At what biaxial strain in the (001) plane does the volume per atom of CdTe (zinc blende) come to 34.771 Å³? A result within 0.030 Å³ is accepted, and each run is made with PET-OMAD-S in UPET. It is assumed that runs are possible at 0, +1, +2 and +3 % and at no other settings.

A first run is made at 0 %, and a value of 34.268 Å³ is obtained.

The next setting is fixed by the observation that stretching a crystal usually gives it more volume. As the present value is too low, the run is made at +1 %. It gives 34.466 Å³.

A straight-line estimate from the last two runs gives approximately +2.5 %. The nearest possible setting, +3 %, is taken, and a value of 34.790 Å³ results.

The target of 34.771 Å³ is thus met within the tolerance, and the search is complete after three runs.